### Finding the biaxial strain in the (0001) plane that gives Si2Ge3 (R3m) a prescribed volume per atom

For Si2Ge3 (R3m), the volume per atom depends on the biaxial strain in the (0001) plane. The aim is to find the setting that gives 21.439 Å³ within a tolerance of 0.050 Å³, and PET-OMAD-S calculations in UPET are used for this. Calculations can be carried out at the following settings only: -2.4, -1.6, -0.8 and 0 %.

At 0 %, the calculation yields 21.547 Å³.

It is known that stretching a crystal usually gives it more volume. With the current value too high, the setting is therefore moved to −1.6 %, and 21.039 Å³ is obtained.

The results at −1.6 % and 0 % bracket the target. A run is therefore made at −0.8 %, between the two, and 21.290 Å³ is found.

The target 21.439 Å³ lies between the results for the neighbouring settings −0.8 % and 0 %, but neither result falls within the tolerance. The closest is obtained with 0 %, namely 21.547 Å³. A straight line between the two results reaches the target at about −0.34 %.